# Setting the pressure to reach a chosen volume per atom in TeI2 (rutile)

At which pressure does the volume per atom of TeI2 (rutile) come to 46.5 Å³? We accept results within 0.3 Å³. The calculations use r2SCAN+D3(BJ) in VASP. Only the following settings are possible for the runs: 0, 0.5, 1 and 2 GPa.

The first run is at 0 GPa. It gives 49.0 Å³. It is known that pressure lowers the volume per atom. The current value is too high, so the next setting was 0.5 GPa. This run gave 46.6 Å³. So the target of 46.5 Å³ is met within the tolerance. It took two runs.